Determining the biaxial strain in the (0001) plane needed for a given minimum direct gap of GaAlN2 (P3m1)

Here the aim is to adjust the biaxial strain in the (0001) plane until the minimum direct gap of GaAlN2 (P3m1) comes within 0.020 eV of 2.737 eV. Each run is a calculation with PBEsol in VASP. The available settings are limited to -2.4, -1.2, 0, +1.2 and +2.4 %, and the answer must be sought among these.

A first calculation is made at 0 %. The result is 2.839 eV. Because the value is too high and one run gives no sense of direction, we make a second run, at -2.4 %. This gives 2.913 eV.

A straight line through the last two results reaches the target at about +3.3 %. The nearest available setting is +2.4 %, which gives 2.525 eV. Since the results at 0 % and +2.4 % enclose the target, the next run is at +1.2 %, between the two. The result is 2.735 eV. The result meets the target of 2.737 eV within the tolerance, and no further runs are needed.

For reference, every run from the preceding steps is collected in the following table, in the order of execution.

```
strain (%)	minimum direct gap (eV)
0	2.839
-2.4	2.913
2.4	2.525
1.2	2.735
```